The question here is what biaxial strain in the (0001) plane brings the in-plane stress of Si5Ge4Sn (R3m) to -1.06 GPa, to within 0.20 GPa. Calculations with GFN1-xTB in tblite 0.8.0 answer it. Calculations were possible at -1.6, -0.8, +0.8 and +1.6 %, and at no other settings.

Starting point +0.8 %, result 1.09 GPa.
More stretching needs more tensile stress. Given that the value is too high, -0.8 % is the sensible next setting, and it gives -1.15 GPa.
That meets the target of -1.06 GPa within the tolerance. The search is finished.